For GaAlN2 (P3m1), the share of Ga replaced by B giving a density of 4.74 g/cm³ within 0.07 g/cm³ is sought by calculation (PBEsol, VASP). Runs can be set up at 0, 33.3, 66.7 and 100 %. Intermediate settings are not possible.

First run at 100 %: 3.33 g/cm³.

The starting setting was the end of the available range, and its value was too low. The search can move in one direction only. Next: 33.3 %, giving 4.43 g/cm³.

Straight-line estimate: 15 %. Next run at the nearest available setting, 0 %. Result 4.74 g/cm³.

The target was 4.74 g/cm³, and this result is within tolerance. Done.

Each of the runs above appears in the following table, earliest first.

| share replaced (%) | density (g/cm³) |
|---|---|
| 100 | 3.33 |
| 33.3 | 4.43 |
| 0 | 4.74 |